# Finding a crystal with a chosen formation energy among crystals of space group P2_1

In this example we had 14 crystals of space group P2_1 and wanted to find one with a formation energy of −0.7963 eV/atom, within 0.1000 eV/atom. We calculated the formation energy with PBEsol in the unnamed code, one candidate at a time. To guide the search, we used the mean atomic mass, which was already known for all candidates. The table below gives it.

| candidate | mean atomic mass (u) |
|---|---|
| Al2NiPt | 76.9 |
| NbMnSi2 | 51.0 |
| NiPdSiGe | 66.5 |
| MnReGe2 | 96.6 |
| Mg2AlInP2O10 | 25.8 |
| Mn2SiGe | 52.6 |
| ScNbO4 | 33.6 |
| Pd2TeSe3 | 96.2 |
| ScTaO4 | 48.3 |
| PdIrGe2 | 111.0 |
| LaTaO4 | 64.0 |
| YTaO4 | 55.6 |
| Ru2SiGe | 75.7 |
| MnGaFeAs | 63.9 |

We used a trend seen in earlier results for crystals of space group P2_1: those with a higher mean atomic mass mostly had a higher formation energy. This guided which candidate we picked.

1. As the first candidate we took MnReGe2. The result was −0.0564 eV/atom.
2. We were above the target. Following the rule of thumb, we tried Al2NiPt, whose mean atomic mass of 76.9 u is lower. The result was −0.8469 eV/atom.

This was the crystal we had been looking for, so the search stopped here.